# Selecting one of the films that contain scandium by its minimum direct gap

The question was which of 10 films that contain scandium had a minimum direct gap of 3.96 eV, within 0.10 eV. The minimum direct gap was calculated with PBEsol in Quantum ESPRESSO 7.5, one candidate at a time.

The mean nearest-neighbour distance of each candidate was known from earlier calculations and is listed in the following table.

| candidate | crystal structure | film | mean nearest-neighbour distance (Å) |
|---|---|---|---|
| ScAsO4(110) | I4_1/amd | 7.1 Å | 1.787 |
| Sc2AlN3(100) | Cmc2_1 | 16.0 Å | 1.965 |
| YSc4N5(110) | I4/m | 10.2 Å | 2.111 |
| La2ScAlO6(11-20) | R-3 | 8.3 Å | 1.997 |
| Sc3InN4(110) | P4/mmm | 11.3 Å | 2.199 |
| NaScSi2O6(001) | C2/c | 7.7 Å | 1.714 |
| ScAlO3(11-20) | R3c | 10.1 Å | 1.895 |
| ScTaO4(110) | I4_1md | 4.8 Å | 1.897 |
| Sc2O3(11-20) | R3m | 6.8 Å | 1.981 |
| CaScTlN2(11-20) | R3m | 5.1 Å | 2.126 |

The selection was guided by earlier results for films that contain scandium, in which the minimum direct gap was mostly smaller where the mean nearest-neighbour distance was larger.

Starting with Sc3InN4(110), the calculation gave 0.84 eV.

Since the result was too low, the search moved to ScAlO3(11-20), a crystal with a smaller mean nearest-neighbour distance of 1.895 Å. Its value was 3.91 eV.

This crystal was therefore the one sought, and the search ended after two runs.